Here I determine, with HSE06 calculations in VASP, the strain along [0001] under uniaxial stress at which GaIn3N4 (P3m1) has a band gap of 0.802 eV within 0.009 eV. All structures come from an earlier relaxation with PBE. My calculations cover -1.6, -0.8, 0, +0.8 and +1.6 % and nothing else.

At +1.6 %, the first result is 0.751 eV. The first run uses the setting at one end of the range and gives a value that is too low. Only settings on one side remain, so +0.8 % comes next. It gives 0.801 eV. This result is within the tolerance, which ends the search after two runs.